Calculations in MACE with MACE-MPA-0 are used here. They should find the strain along [010] under uniaxial stress at which LuYSi2O7 (C2) reaches a volume per atom of 13.164 Å³, within 0.005 Å³. For this search, the available settings are 0, +0.75, +1.5 and +2.25 %. Values in between cannot be calculated.

First try: 0 %. This gives 13.062 Å³.

Our value is too low. Because stretching a crystal usually gives it more volume, the search moves toward +0.75 %. That run gives 13.098 Å³.

By a straight line through the last two points, the target lies at about +2.12 %. The run at +2.25 %, the nearest setting, gives 13.165 Å³.

The search ends at +2.25 %. Its value of 13.165 Å³ lies within the tolerance. Total: three runs.